Which of the sheets that contain phosphorus has the wanted ionisation energy

Among 12 sheets that contain phosphorus, we look for one with an ionisation energy of 5.4 eV, within 0.1 eV. The ionisation energy is calculated for one candidate at a time with HSE06 in VASP. Before these calculations, each structure was relaxed with another method, PBE.

For each of the candidates, the band gap is known from previous calculations:

| candidate | band gap (eV) |
|---|---|
| B4PN3 | 3.802 |
| GeP | 2.341 |
| Si2GeP3 | 2.516 |
| GaP | 2.234 |
| FePTe3 | 1.152 |
| PI3 | 2.685 |
| MnPS3 | 1.969 |
| BP | 1.399 |
| SiP | 2.650 |
| P2Te2S | 1.055 |
| B4P3N | 2.185 |
| P2SeS2 | 3.234 |

Among sheets that contain phosphorus, a larger band gap has mostly gone together with a higher ionisation energy in earlier results, and the search makes use of this. Starting with B4PN3, we find an ionisation energy of 5.7 eV. Too high, so we move to a smaller band gap. The choice is P2SeS2, whose band gap is 3.234 eV, and its result is 6.5 eV. Contrary to what the band gap suggested, P2SeS2 takes the result further from the target. The rule of thumb has its limits, and we carry on. To bring the value down toward the target, we take BP, with a smaller band gap of 1.399 eV. Its result is 5.4 eV. That result lies within the tolerance, which makes this crystal the one being sought. The search ends after three runs.